# Finding the biaxial strain in the (100) plane for a set maximum zone-centre phonon frequency without LO shift in CO2 (Pbcn)

Here, HSE06+D3 calculations in VASP 6.6.1 locate the biaxial strain in the (100) plane that gives CO2 (Pbcn) a maximum zone-centre phonon frequency without LO shift of 2469.6 cm⁻¹ to within 0.5 cm⁻¹. Only the settings -2.25, -1.5, -0.75 and 0 % are available for this search.

The initial setting is -1.5 %, and the result is 2466.3 cm⁻¹. The result lies below the target. A second run at -2.25 % shows the direction and gives 2469.5 cm⁻¹. With this result inside the tolerance, the search concludes after two runs.